This section reports on a search for the pressure at which Ge3SnTe2S2 (P4/mmm) attains a lattice parameter a of 4.0689 Å, with a tolerance of 0.0020 Å. All runs use LDA in CP2K. The available settings are limited to 0, 0.5, 1, 1.5 and 2 GPa, and calculations at intermediate values are not possible.

The initial run was made at 0 GPa and produced 4.0736 Å.

It is established that pressure usually shortens the lattice parameters. Given that the value so far is too high, the next setting to examine is 0.5 GPa, and its result is 4.0634 Å. No setting was found. The settings 0 GPa and 0.5 GPa are neighbours, and their results enclose the target of 4.0689 Å, but each lies outside the tolerance. The result of 0 GPa, 4.0736 Å, is the closer one. By linear interpolation, the target corresponds to approximately 0.23 GPa.